Here the task is to pick, out of 8 films with (110) faces that contain arsenic, one whose minimum direct gap is 0.87 eV, within 0.02 eV. Each candidate is run separately with LDA in CP2K 2026.2. Based on earlier calculations, the candidates have the following mean nearest-neighbour distance:

```
candidate,crystal structure,film,mean nearest-neighbour distance (Å)
InAs(110),zinc blende,8.6 Å,2.60
Ga3AsN2(110),Cmc2_1,10.3 Å,2.00
BAs(110),zinc blende,11.9 Å,2.02
Zn2Ge2As3P(110),–,"8 Å, P at the surface",2.34
ScAsO4(110),I4_1/amd,4.8 Å,1.76
In2SbAs(110),I-42d,13.4 Å,2.66
CdGeAs2(110),I-42d,8.4 Å,2.44
ZnGeAs2(110),–,"8 Å, As at the surface",2.38
```

For films with (110) faces that contain arsenic, earlier results suggest that a larger mean nearest-neighbour distance usually comes with a smaller minimum direct gap, so the choice follows that trend. A first run on CdGeAs2(110) yields 0.82 eV. The value falls short, so the choice falls on ZnGeAs2(110), which has a smaller mean nearest-neighbour distance of 2.38 Å. It gives 0.87 eV. It falls within the tolerance, so the crystal has been found.